The task is to find, among 10 crystals that contain sulfur, a crystal whose minimum direct gap is 0.69 eV to within 0.09 eV. Each candidate is calculated in turn with PBE+U, using SIESTA. The table below lists the mean nearest-neighbour distance of every candidate, taken from earlier calculations.

<table>
<tr><th>candidate</th><th>structure</th><th>mean nearest-neighbour distance (Å)</th></tr>
<tr><td>ZrHf2TiS8</td><td>I-4</td><td>2.4512</td></tr>
<tr><td>TiGe2S2O4</td><td>P1</td><td>1.9003</td></tr>
<tr><td>NbVS5</td><td>Pmn2_1</td><td>2.2102</td></tr>
<tr><td>WSO6</td><td>P4mm</td><td>1.6268</td></tr>
<tr><td>ZrGe2S2O4</td><td>P1</td><td>1.9109</td></tr>
<tr><td>Mg2CrSO8</td><td>Amm2</td><td>1.6600</td></tr>
<tr><td>Li2H2SO</td><td>Pm</td><td>1.4438</td></tr>
<tr><td>Ge2SnS2O4</td><td>P1</td><td>1.9227</td></tr>
<tr><td>Na2H2SO</td><td>Pm</td><td>1.5637</td></tr>
<tr><td>Ta3VS10</td><td>Amm2</td><td>2.2510</td></tr>
</table>

Earlier results for crystals that contain sulfur show that those with a larger mean nearest-neighbour distance mostly have a smaller minimum direct gap, and we use this to guide the choice of candidates.

1. Our first choice is Ge2SnS2O4. Its minimum direct gap is 1.43 eV.
2. Too high. A crystal with a larger mean nearest-neighbour distance should bring us closer, so we try NbVS5 with 2.2102 Å, which gives 0.68 eV.

This is the crystal we wanted, found after two runs.